One of 14 crystals that contain niobium is wanted with an elastic constant C44 of 165 GPa, within 6 GPa. Candidates are calculated one at a time with PET-OMAD-S, using UPET. The table below gathers the formation energy of each candidate, taken from earlier calculations.

| candidate | structure | formation energy (eV/atom) |
|---|---|---|
| TaNbWC3 | P3m1 | −0.3777 |
| TaNb2WC2 | P3m1 | −0.4627 |
| Nb3Al | Pm-3n | −0.1773 |
| NbMo2 | I4/mmm | −0.1000 |
| NbMoB4 | P6/mmm | −0.5485 |
| Ta3Nb2VN6 | P31m | −1.2928 |
| HfTi2NbN4 | P-6m2 | −1.7411 |
| Zr3Ta2Nb2N7 | R3m | −1.4990 |
| ZrTiNbN3 | P3m1 | −1.6864 |
| Nb3Pt4 | I4/mmm | −0.6023 |
| Ti2NbW3N6 | P3m1 | −0.9753 |
| NbCu3S4 | I-42m | −0.5545 |
| TaNbRu2 | P4/mmm | −0.2581 |
| TaNb4CN4 | P-6m2 | −1.1562 |

The choice is guided by a trend seen in earlier results for crystals that contain niobium: those with a higher formation energy mostly have a lower elastic constant C44.

First in line is TaNb2WC2, with a calculated elastic constant C44 of 56 GPa.

That is too low, so the next candidate should have a lower formation energy: Ta3Nb2VN6, with −1.2928 eV/atom. It gives 187 GPa.

A straight line through the last two results puts the target at a formation energy of about −1.1534 eV/atom. Of the crystals left, TaNb4CN4 comes closest with −1.1562 eV/atom, and it gives 165 GPa.

This is within the tolerance of the target value, so this crystal is the answer.